## Search over pressure for a chosen change in volume per atom of MgZn2O3 (P3m1)

I looked for the pressure that gives MgZn2O3 (P3m1) a change in volume per atom of −2.7 %, allowing 0.3 % either way. The calculations use PET-MAD-S 1.6 in UPET. The available runs cover 4, 8, 12 and 16 GPa and nothing in between.

My first calculation is at 12 GPa. It gives −7.2 %. Since the result is too low and one point gives no direction, I add a run at 4 GPa. It gives −2.7 %. This lies close enough to the target of −2.7 %, and I stopped after two runs.